Sequential PBE+U calculations in VASP are used to identify, among 10 crystals that contain potassium, a crystal with a volume per atom of 21.85 Å³ within 0.30 Å³.

Known values of mean atomic mass for all candidates are as follows.

```
candidate              mean atomic mass (u)
Rb4K2Ni2O5 (P4_2/mnm)                    47
RbK2MnF7 (P4/mbm)                        32
KNiSiO4 (P6_3)                           27
KCdFeF6 (Imma)                           36
Rb2KNi2O4 (Cmcm)                         43
K2Cr2Al2O7 (P-3m1)                       27
RbKCrF5 (C2/m)                           34
CsK2Co3F9 (P6_3/mmc)                     37
KV2MnO7 (P2/c)                           28
K2GdCdSb2 (Pmc2_1)                       99
```

Earlier results for crystals that contain potassium show that a higher mean atomic mass mostly accompanies a larger volume per atom. This trend guides the choice of candidates.

The search starts with CsK2Co3F9: 15.19 Å³. The result is too low. Next is a crystal with a higher mean atomic mass: Rb4K2Ni2O5, with 47 u. It gives 21.86 Å³. This crystal is therefore identified as the one sought, and no further candidates are examined.